**Which of the crystals of two elements has the wanted bulk modulus**

Calculations in VASP 6.6.1 with RPBE give the bulk modulus of one candidate at a time. The search covers 9 crystals of two elements. The target is 111.89 GPa, within 6.00 GPa. Earlier calculations give the volume per atom of each candidate. The table lists them.

| candidate | volume per atom (Å³) |
|---|---|
| RuGe (CsCl type) | 14.263 |
| NbAs (I4_1md) | 18.136 |
| SnTe (rock salt) | 33.944 |
| InP (zinc blende) | 27.220 |
| TiO2 (rutile) | 10.939 |
| SiC (zinc blende) | 10.634 |
| CrN (rock salt) | 9.247 |
| RuSb2 (Pnnm) | 22.193 |
| GeTe (rock salt) | 28.000 |

Earlier results for crystals of two elements show a trend. Those with a larger volume per atom mostly have a lower bulk modulus. This guides the choice.

The first candidate is CrN. Its bulk modulus comes out at 206.41 GPa.

Above target, so the search turns to a larger volume per atom. RuSb2 has 22.193 Å³ and gives 109.56 GPa.

Close enough. This is the crystal with a result near 111.89 GPa, and no more candidates are needed.